Question: for which pressure is the lattice parameter c of NiPtSiGe (Pm) equal to 5.8105 Å, within 0.0040 Å? I settle it with calculations at the PET-OMAD-S level in UPET 0.3.1. The settings available to me are 0, 2.5, 5 and 7.5 GPa, and nothing in between.

At 2.5 GPa I obtain 5.8397 Å.

So far the value is too high. From physics, pressure usually shortens the lattice parameters. I therefore continue with 7.5 GPa, and the result is 5.7876 Å.

The straight line through the last two runs crosses the target at about 5.3 GPa. I therefore calculate at 5 GPa, the nearest setting, which yields 5.8129 Å.

This satisfies the tolerance, so no further run is needed.